The aim of this numerical experiment is to find the share of Br replaced by I at which the density of CsAuBr3 (I4/mmm) reaches 5.303 g/cm³, within 0.003 g/cm³, using SevenNet-l3i5 calculations in SevenNet 0.13.0. Only the settings 0, 50, 83.3 and 100 % are admissible in the runs, which means that the search proceeds over these values alone.

Starting at 0 %, we obtain 5.170 g/cm³. The extreme setting used in the first run produced a value that was too low, which leaves only one side of the range open. The run with 50 % follows and gives 5.294 g/cm³. Moving on in the same direction, as the last step did not go far enough, we calculate at 100 % and obtain 5.321 g/cm³. The target lies between the results at 50 % and 100 %, so the next run is made at 83.3 %, between these two settings. It gives 5.309 g/cm³. Between the neighbouring settings 50 % and 83.3 % the result passes the target of 5.303 g/cm³, but neither lies within the tolerance, so no setting is found. The nearest is 83.3 %, which gives 5.309 g/cm³. A linear interpolation between the two results reaches the target at roughly 70 %.